Which of 11 crystals of four elements has an effective electron mass of 0.446 mₑ, within 0.010 mₑ? We calculate the effective electron mass one candidate at a time with PBEsol+D3 in SIESTA. Structural relaxation was done separately, with PBEsol.

We start from the minimum direct gap of the candidates, as found in earlier calculations.

```
candidate    structure  minimum direct gap (eV)
NaLiAs2Se4          Cm                    0.588
Na2ZnSnO4         C2/m                    1.732
Al3In3As4P2         Cm                    1.041
SiGeSn2O8          I-4                    1.428
Al3Ga2Sb4As        R3m                    0.332
AlGa2InO6        P-3m1                    2.167
LaAl2BiO6     P4_2/mcm                    2.933
Mg2ZnCdO4           Pm                    1.185
Al3In2SbAs4        R3m                    0.449
Al2GaP2N            Cm                    0.362
MgCdSn2O6           R3                    1.752
```

Among crystals of four elements, a larger minimum direct gap has mostly gone with a larger effective electron mass in earlier results. We use this to pick candidates.

1. The first result, for Na2ZnSnO4, is 0.296 mₑ.
2. The result is below the target. Next is LaAl2BiO6, with a larger minimum direct gap of 2.933 eV, giving 0.450 mₑ.

That matches the target of 0.446 mₑ, so this is the crystal sought.